This work finds, by PBE+D3(BJ) calculations with VASP 6.6.1, the biaxial strain in the (0001) plane for which the strain normal to the plane of TiSn2S6 (P-3m1) equals −1.72 % to within 0.20 %. We considered exclusively the values -2.4, -1.2, +1.2 and +2.4 %.

We start at −2.4 % and obtain 1.57 %. Because a crystal that is stretched in a plane usually gets thinner across it, a result that is too high points to +1.2 % as the next setting. This run gives −0.88 %. Linear estimation from the last two points suggests about +2.4 %, so +2.4 % is run next, yielding −1.83 %. Agreement with the target of −1.72 % is within the tolerance, which concludes the search after three runs.